Searching crystals of four elements for one with the wanted longitudinal speed of sound

Among 10 crystals of four elements, the aim was to find one whose longitudinal speed of sound is 6.83 km/s, give or take 0.20 km/s. Each candidate was calculated in turn with SevenNet-l3i5, using SevenNet. The table below gives the volume per atom for each candidate, taken from earlier calculations.

| candidate | structure | volume per atom (Å³) |
|---|---|---|
| CrMo3C2N2 | P-6m2 | 9.9 |
| LuAl2GaO6 | R3 | 10.2 |
| Th4As3PTe4 | I-42m | 27.3 |
| BaHf2PbO6 | P4/mmm | 14.6 |
| ZrHf2NbN4 | I-4m2 | 11.7 |
| CsRbGeF6 | P3m1 | 18.9 |
| NbMnInCo | F-43m | 14.8 |
| Ti3NbCN3 | P4mm | 10.1 |
| Ba2CoNiTe4 | P4mm | 29.5 |
| Sr2HfPbO6 | P4/mmm | 14.9 |

Past results for crystals of four elements show the volume per atom and longitudinal speed of sound moving in opposite directions for the most part, with a larger volume per atom generally meaning a lower longitudinal speed of sound. That shaped the order of the search.

For Ti3NbCN3, the first candidate, the longitudinal speed of sound came out as 9.09 km/s. Too high, so I moved to a crystal with a larger volume per atom, namely CsRbGeF6 (18.9 Å³), which gave 2.41 km/s. Going by a straight line through the last two results, the target should lie at a volume per atom near 13.1 Å³. I chose ZrHf2NbN4 (11.7 Å³), the closest of those not yet tried, and got 6.21 km/s. Fitting a straight line to the last two results gives a volume per atom of 10.5 Å³ or so for the target. Among the rest, LuAl2GaO6 is closest at 10.2 Å³, and its value came to 6.81 km/s. So the answer is LuAl2GaO6, at 6.81 km/s, found in four runs.